For Co2NiPdPt2 (C2/m), we vary the pressure and calculate the mean nearest-neighbour distance with EAM in LAMMPS 22 Jul 2025 until it meets 2.586 Å, within 0.001 Å. Only the settings 0, 1.5, 3 and 6 GPa are available for runs.

We start at 6 GPa and obtain 2.573 Å. Because pressure usually brings the atoms closer together, a result that is too low points to 3 GPa as the next setting. That run gives 2.585 Å. After two runs, the setting 3 GPa gives 2.585 Å and so meets the target.